Our target is a Fermi velocity of 7.472 ×10⁵ m/s, with a tolerance of 0.300 ×10⁵ m/s. The candidates are 9 crystals that contain lutetium. We compute their Fermi velocities one by one with PBEsol in SIESTA. Earlier calculations give the mean nearest-neighbour distance of each candidate. The table below lists these values.

| candidate | mean nearest-neighbour distance (Å) |
|---|---|
| LuS (rock salt) | 2.657 |
| Lu2MgTa (Heusler) | 3.063 |
| BaLu2Ta (P-6m2) | 3.120 |
| LuTe (zinc blende) | 2.873 |
| LuC2 (I4/mmm) | 1.665 |
| LuBr2 (fluorite) | 2.938 |
| LuAg2 (I4/mmm) | 2.943 |
| BaLu2Ti (P-6m2) | 3.130 |
| LuPd3 (Cu3Au type) | 2.840 |

For crystals that contain lutetium, earlier results link the mean nearest-neighbour distance to the Fermi velocity. A larger mean nearest-neighbour distance mostly comes with a lower Fermi velocity. The search follows this trend.

First we take LuBr2. Its Fermi velocity is 3.637 ×10⁵ m/s.

We are below the target. We therefore move to a smaller mean nearest-neighbour distance. The candidate LuS has 2.657 Å and gives 9.910 ×10⁵ m/s.

A straight line through the last two results puts the target at a mean nearest-neighbour distance of about 2.766 Å. Of the remaining crystals, LuPd3 comes nearest, with 2.840 Å. It gives 4.213 ×10⁵ m/s.

The results so far, together with the rule that guided the search, place the wanted crystal at a mean nearest-neighbour distance between 2.657 Å and 2.840 Å. None of the untried candidates has a mean nearest-neighbour distance in that range. The closest result was that of LuS, at 9.910 ×10⁵ m/s. The search therefore ends here without a match.